### Setting the volume per atom of MgZn2CdSe4 (P-42m) by biaxial strain in the (110) plane

Calculations with PBE in VASP determine at which biaxial strain in the (110) plane the volume per atom of MgZn2CdSe4 (P-42m) reaches 26.41 Å³, to within 0.04 Å³. Only the settings 0, +0.8, +1.6 and +2.4 % can be computed.

At 0 %, the first run yields 25.89 Å³.

So far the result is too low. Because stretching a crystal usually gives it more volume, the search moves to +0.8 %. The result there is 26.14 Å³.

Drawing a straight line through the last two points puts the target near +1.66 %. At +1.6 %, the nearest available setting, the value is 26.39 Å³.

The result lies close enough to 26.41 Å³, within the tolerance, and the search is complete.